This page records a search for the biaxial strain in the (001) plane that brings the density of Ba3HfTi2O9 (Cm) to 6.891 g/cm³ (tolerance 0.010 g/cm³), using MACE-MPA-0 as implemented in MACE. Only the following settings can be computed: -2.25, -1.5, -0.75 and 0 %.

The value obtained at 0 %, the starting point, is 6.635 g/cm³. So far the value is too low. It is known that stretching a crystal usually lowers its density. The search therefore continues with −0.75 %, and the result is 6.717 g/cm³. According to a straight line through the last two values, the target should be met at roughly −2.34 %. The run at −2.25 %, the nearest setting available, gives 6.889 g/cm³. This value meets the target within the tolerance, and the search is therefore complete.